### Thickness of a film with (11-20) faces and the ionisation energy of MgAl2N2 (R-3m)

We seek the thickness of a film with (11-20) faces at which MgAl2N2 (R-3m) has an ionisation energy of 4.322 eV, within 0.003 eV. The answer comes from HSE06 calculations in VASP 6.6.1. A separate relaxation with PBE gave the crystal structures used here. Only the settings 4.5, 6.1, 7.6 and 9.1 Å are available for runs.

The search begins at 4.5 Å, with a result of 4.128 eV. The search started from an extreme setting. That run gave a value that was too low. All remaining settings therefore lie on one side. The next choice was 6.1 Å, which gave 4.316 eV.

The step helped but was too small. Going on to 7.6 Å gives 4.323 eV. This matches the target within the tolerance, so the search ends after three runs.